Finding a crystal with the wanted elastic constant C44 among crystals with the spinel structure that contain oxygen

We look for a crystal with an elastic constant C44 of 82.07 GPa, give or take 1.00 GPa, among 8 crystals with the spinel structure that contain oxygen. The elastic constant C44 is computed for one candidate after another, with PBE in the unnamed plane-wave code. For each candidate, the formation energy from earlier calculations is as follows.

```
candidate  formation energy (eV/atom)
Ga2CdO4                         -1.62
Cd2SnO4                         -1.21
AlNi2O4                         -1.47
In2CdO4                         -1.43
Mg2SnO4                         -2.22
Sc2ZnO4                         -2.90
Zn2SnO4                         -1.39
AlCo2O4                         -1.52
```

Earlier results for crystals with the spinel structure that contain oxygen show that those with a higher formation energy mostly have a lower elastic constant C44, which helps choose where to look next.

First up is AlCo2O4, with an elastic constant C44 of 84.19 GPa.

The value lies above the target, and AlNi2O4, whose formation energy of -1.47 eV/atom is higher, is tried next. The result is 82.26 GPa.

That matches the target of 82.07 GPa, and the search ends after two runs.